# Which of the crystals that contain carbon has the wanted density

Using r2SCAN in the unnamed plane-wave code, candidates from 12 crystals that contain carbon are calculated one after the other until one has a density within 0.300 g/cm³ of 11.562 g/cm³. Already available for every candidate is the mean atomic mass, listed here.

| candidate | structure | mean atomic mass (u) |
|---|---|---|
| Si3Ge4C | R3m | 48.3 |
| Ta3Nb3C2N4 | Cm | 75.1 |
| VMoC2 | R-3m | 42.7 |
| Si7Ge4C | Cm | 41.6 |
| TaNb2C3 | Immm | 67.1 |
| YInCO | P6_3mc | 57.9 |
| Ga2BC2 | I4/mmm | 34.9 |
| NbW2CN2 | P-6m2 | 83.4 |
| CdHgC2N4 | R-3m | 49.1 |
| Ta2NbCN2 | Pm | 82.5 |
| TaWSi2C4 | P3m1 | 58.6 |
| TaSiC2 | P3m1 | 58.3 |

For crystals that contain carbon, past results show a higher mean atomic mass usually together with a higher density. Candidates are picked accordingly. The search starts with CdHgC2N4, whose density comes out at 5.976 g/cm³. Since this falls short, a candidate with a higher mean atomic mass is chosen: Ta3Nb3C2N4 (75.1 u), which returns 11.579 g/cm³. Close enough to 11.562 g/cm³. This crystal is the one, found after two runs.